# A search among crystals of space group I-42d for a given band gap

Which of 10 crystals of space group I-42d has a band gap of 3.962 eV, to within 0.080 eV? To answer this, candidates are calculated one after another with SCAN, using VASP. The structures used here were relaxed beforehand with PBE. The known values of mean atomic mass for the candidates are collected in the table below.

| candidate | mean atomic mass (u) |
|---|---|
| MgGeP2 | 39.72 |
| TiSi2N4 | 22.87 |
| Si2GeN4 | 26.40 |
| MgSiN2 | 20.10 |
| HfSi2N4 | 41.53 |
| ZnBeSe2 | 58.08 |
| La4PbSb2 | 143.77 |
| AlAgSe2 | 73.20 |
| TiSn2N4 | 48.76 |
| AlCuS2 | 38.66 |

Earlier results for crystals of space group I-42d show that those with a higher mean atomic mass mostly have a smaller band gap, and this guides the choice of candidates. The search started from MgGeP2, for which the calculated band gap is 1.746 eV. The result lies below the target. Accordingly, MgSiN2 was selected, whose mean atomic mass of 20.10 u is lower. Its calculation yielded 4.003 eV. This identifies the crystal sought, and no further candidates need to be examined.